## Screening crystals that contain dysprosium for a chosen net spin moment per atom

The question is which of 12 crystals that contain dysprosium has a net spin moment per atom of 2.24 μB, within 0.06 μB. The net spin moment per atom is calculated with PBEsol in VASP, one candidate at a time.

The following table gives, for each candidate, the density of states near the Fermi level obtained in earlier calculations.

| candidate | structure | DOS within 0.2 eV of the Fermi level (states/eV per atom) |
|---|---|---|
| DyFePt4 | P-6m2 | 1.7 |
| DyCo2Si2 | I4/mmm | 1.4 |
| CeDyFe2Si2 | P4mm | 1.8 |
| Dy3AlN | Pm-3m | 4.7 |
| DyZrHf2 | Pmm2 | 2.4 |
| DyAuGe | P6_3mc | 2.2 |
| DyMg2 | P6_3/mmc | 2.6 |
| ThDy | CsCl type | 4.0 |
| Dy2NiIr | Heusler | 4.3 |
| DyFePd4 | P-6m2 | 1.7 |
| DyMn2Si2 | I4/mmm | 1.7 |
| DyNiSb | half-Heusler | 2.9 |

Earlier results for crystals that contain dysprosium show that those with a higher density of states near the Fermi level mostly have a larger net spin moment per atom. The choice of candidate follows this rule. The calculation for DyMn2Si2, taken first, yields 1.64 μB. Since the result is too low, DyNiSb is taken next, with its higher density of states near the Fermi level of 2.9 states/eV per atom. It gives 1.65 μB. This result is too low, so a crystal with a higher density of states near the Fermi level is taken next: Dy2NiIr, with a density of states near the Fermi level of 4.3 states/eV per atom. It gives 2.41 μB. A linear estimate from the last two results places the target near a density of states near the Fermi level of 4.0 states/eV per atom. The closest remaining candidate is ThDy (4.0 states/eV per atom), which gives 2.23 μB. The result meets the target of 2.24 μB within the tolerance, so this is the crystal sought.